Target volume per atom for AlGa2N3 (P3m1): a scan over strain along [11-20] under uniaxial stress

At which strain along [11-20] under uniaxial stress does AlGa2N3 (P3m1) have a volume per atom of 10.640 Å³, to within 0.010 Å³? We address this with LDA calculations in the unnamed plane-wave code. Runs were possible only at the settings -2.4, -1.2, 0, +1.2 and +2.4 %.

The first run, at 0 %, gives 10.780 Å³. The result so far is too high. It is known that stretching a crystal usually gives it more volume. The next run therefore uses −1.2 %. It gives 10.713 Å³. The last two runs suggest, on a straight line, a setting of about −2.5 %. The closest available choice is −2.4 %, which gives 10.644 Å³. The tolerance is met, and the search stops after three runs.